The task is to find, among 12 crystals that contain lithium, a crystal whose entropy at 298 K is 28.7 J/(K·mol of atoms) to within 1.0 J/(K·mol of atoms). The entropy at 298 K is computed with PBEsol in VASP 6.6.1, one crystal after another. The following table gives the known mean atomic mass of each candidate.

```json
[
  {"candidate": "LiSbTe2", "structure": "R-3m", "mean atomic mass (u)": 96.0},
  {"candidate": "LiMg", "structure": "CsCl type", "mean atomic mass (u)": 15.6},
  {"candidate": "Li2AgAu", "structure": "Heusler", "mean atomic mass (u)": 79.7},
  {"candidate": "LiZnCu2", "structure": "Heusler", "mean atomic mass (u)": 49.9},
  {"candidate": "Li2SiO3", "structure": "Cmc2_1", "mean atomic mass (u)": 15.0},
  {"candidate": "Li9BiSb2", "structure": "Immm", "mean atomic mass (u)": 42.9},
  {"candidate": "Li2AlGaTe4", "structure": "I-4", "mean atomic mass (u)": 77.6},
  {"candidate": "LiGa", "structure": "Fd-3m", "mean atomic mass (u)": 38.3},
  {"candidate": "Li2InAg", "structure": "F-43m", "mean atomic mass (u)": 59.1},
  {"candidate": "LiNbO2", "structure": "P6_3/mmc", "mean atomic mass (u)": 33.0},
  {"candidate": "Li3AgBr4", "structure": "Pm-3m", "mean atomic mass (u)": 56.0},
  {"candidate": "NaLi2Co3O6", "structure": "C2/m", "mean atomic mass (u)": 25.8}
]
```

Previous results for crystals that contain lithium indicate that the entropy at 298 K is mostly higher when the mean atomic mass is higher. That helps us choose among the candidates. Our first candidate, NaLi2Co3O6, gives 14.2 J/(K·mol of atoms). With the value too low, the next choice is Li2InAg, which has a higher mean atomic mass of 59.1 u and gives 33.3 J/(K·mol of atoms). Drawing a straight line through the last two results, we expect the target at a mean atomic mass of roughly 51.1 u. We take LiZnCu2 (49.9 u) and obtain 31.6 J/(K·mol of atoms). A linear estimate from the last two points suggests a mean atomic mass near 34.2 u. The closest remaining candidate is LiNbO2, at 33.0 u, which gives 14.5 J/(K·mol of atoms). The linear estimate through the last two points is a mean atomic mass of about 47.0 u. We calculate Li9BiSb2, whose mean atomic mass of 42.9 u is closest, and get 28.2 J/(K·mol of atoms). That makes it the crystal we set out to find.